The task: find the share of Ni replaced by Pt that gives NiSiGe (P4/mmm) a volume per atom of 17.1 Å³, within 0.1 Å³. We calculate with r2SCAN in the unnamed code. Our data set gives results at 0, 25, 62.5, 75 and 100 % only.

We start at 75 %. The result is 16.3 Å³. This is below the target. We do not yet know the direction, so a second run at 62.5 % follows. It yields 16.0 Å³. The last step goes the wrong way. We turn to 100 %, on the other side. It gives 17.1 Å³. The search ends here. 100 % gives 17.1 Å³, which meets the target of 17.1 Å³.